## Finding a target Fermi velocity among crystals of the WC type

We looked for a crystal among 9 crystals of the WC type whose Fermi velocity is 2.12 ×10⁵ m/s, within 0.20 ×10⁵ m/s, calculating one candidate at a time using rVV10 in VASP. For reference, here is the mean nearest-neighbour distance of every candidate, taken from previous calculations.

| candidate | mean nearest-neighbour distance (Å) |
|---|---|
| FeNi | 2.5239 |
| FePt | 2.7136 |
| BN | 1.8265 |
| WP | 2.4869 |
| HfV | 2.8805 |
| VMn | 2.5734 |
| FePd | 2.6932 |
| TiV | 2.7928 |
| VAl | 2.7210 |

Among crystals of the WC type, a larger mean nearest-neighbour distance has mostly gone with a lower Fermi velocity in earlier results, and the search uses this.

Starting with BN, the calculated Fermi velocity is 8.45 ×10⁵ m/s.

Above the target, so the search turns to a larger mean nearest-neighbour distance. For TiV, with a mean nearest-neighbour distance of 2.7928 Å, the result is 2.38 ×10⁵ m/s.

A straight line through the last two results puts the target at a mean nearest-neighbour distance of about 2.8342 Å. Of the crystals left, HfV comes nearest (2.8805 Å), and it gives 2.25 ×10⁵ m/s.

That matches the target of 2.12 ×10⁵ m/s, and the search ends with this crystal.